### Zn2GeSnO6 (R3): the biaxial strain in the (0001) plane needed for a wanted minimum direct gap

At which biaxial strain in the (0001) plane does the minimum direct gap of Zn2GeSnO6 (R3) reach 1.08 eV, within 0.02 eV? I answer this with PBE calculations in the unnamed code. I can run calculations only at the following settings: 0, +1, +2 and +3 %.

The first run, at +1 %, gives 1.13 eV. The value is above the target. To find the direction, I run a second point at +3 %, which gives 0.95 eV. Fitting a straight line to the last two runs, I expect the target near +1.6 %. The run at +2 %, the nearest option, gives 1.05 eV. Outcome: no suitable setting. +1 % and +2 % are neighbouring settings whose results enclose 1.08 eV, but each misses the tolerance. Best of the two is +2 % (1.05 eV). By linear interpolation the target would be met at about +1.6 %.

The table below lists every run described above, in the order I made them.

| strain (%) | minimum direct gap (eV) |
|---|---|
| 1 | 1.13 |
| 3 | 0.95 |
| 2 | 1.05 |